The task is to find the share of Cd replaced by Zn at which the band gap of CdSeO3 (Pnma) reaches 3.476 eV, within 0.020 eV. PBE+D3 calculations in VASP provide the answer. Before these runs, PBEsol relaxes each crystal structure. The setup permits calculations at 0, 25, 50, 75 and 100 % and at no other settings.

Starting at 100 %, the result is 3.602 eV. The search opens at the extreme end of the range, and the result there is too high. That leaves settings on one side only. We run 50 % next and obtain 3.397 eV.

A straight line through the last two runs reaches the target at about 69 %. The nearest available setting is 75 %, which gives 3.481 eV. That meets the target of 3.476 eV within the tolerance, and the search stops.